Finding a target volume per atom among crystals that contain gallium

Which of 12 crystals that contain gallium has a volume per atom of 11.9 Å³, within 0.7 Å³? To find out, the volume per atom is calculated for one candidate at a time with AM05 in SIESTA 5.4.2. We already have the mean atomic mass for all candidates, and it is listed below.

```
candidate	mean atomic mass (u)
Sc2GaInO6 (P-3m1)	37.0
Ga5Sb4As (I-4m2)	91.1
GaCd3N (Pm-3m)	84.2
Al2Ga3Sb3As2 (R3m)	77.8
AlGaCu2O4 (P-3m1)	36.0
Ga3In5S8 (C2)	65.0
GaInSbAs (R3m)	95.3
Ga2InN3 (I-4m2)	49.4
Sc2AlGaN4 (Cm)	30.3
Ga3SbP2 (P3m1)	65.5
GaIn4BN6 (P3)	52.0
Ga3As2P (P3m1)	65.0
```

For crystals that contain gallium, earlier results suggest that the mean atomic mass and the volume per atom tend to rise together: a higher mean atomic mass mostly comes with a larger volume per atom. This guides the choice of candidates.

Our first calculation is for Ga5Sb4As, and it returns a volume per atom of 28.0 Å³.

Being above the target, the result points toward a lower mean atomic mass, so we calculate Sc2GaInO6 (37.0 u) and find 12.3 Å³.

Because this result meets the target of 11.9 Å³ within the tolerance, this crystal is the one the search was after.